For SiO2 (Ima2), the share of O replaced by N is varied until the lattice parameter b is within 0.0005 Å of 8.5726 Å. All runs use PBEsol in Quantum ESPRESSO 7.5. The data set contains runs at 0, 4.17, 6.25 and 12.5 % and at no other settings.

Run 1: 6.25 %, result 8.5675 Å.

The value is below the target, and the direction of change is not yet known. A second run at 4.17 % gives 8.5725 Å.

That lies within the tolerance, so no further runs are made.